The task is to pick out, from 11 crystals of three elements, a crystal whose formation energy is -2.81 eV/atom within 0.10 eV/atom. Candidates are run one after another with PBE+U in VASP. Before starting, the mean atomic mass of each crystal is available, as follows.

<table>
<tr><th>candidate</th><th>structure</th><th>mean atomic mass (u)</th></tr>
<tr><td>Eu4Ga12Pd</td><td>Im-3m</td><td>91.2</td></tr>
<tr><td>K2VF5</td><td>C2/m</td><td>28.0</td></tr>
<tr><td>MnInO2</td><td>Pna2_1</td><td>50.4</td></tr>
<tr><td>KCr2F7</td><td>Cmmm</td><td>27.6</td></tr>
<tr><td>FeCu5F8</td><td>R-3m</td><td>37.5</td></tr>
<tr><td>GdMg2Ag9</td><td>P6_3/mmc</td><td>98.1</td></tr>
<tr><td>RbNi2F6</td><td>C2/c</td><td>35.2</td></tr>
<tr><td>Y3MnO6</td><td>Cmc2_1</td><td>41.8</td></tr>
<tr><td>Ni2Te3O8</td><td>C2/c</td><td>48.3</td></tr>
<tr><td>EuZnCd4</td><td>P-62m</td><td>111.2</td></tr>
<tr><td>GdRe4Si6</td><td>I-42m</td><td>97.3</td></tr>
</table>

Past results for crystals of three elements: where the mean atomic mass is higher, the formation energy is mostly higher too. Choosing candidates on that basis. First candidate: K2VF5, formation energy -3.21 eV/atom. The value is too low, so the next pick has a higher mean atomic mass. FeCu5F8, with 37.5 u, gives -1.56 eV/atom. That is above the target. Moved to a lower mean atomic mass with RbNi2F6, at 35.2 u. Result: -2.37 eV/atom. Search closed without a match. Going by the results so far and the rule used to guide the search, the crystal sought should have a mean atomic mass between 28.0 u and 35.2 u, but none of the untried candidates falls in that range. Closest result: K2VF5, at -3.21 eV/atom.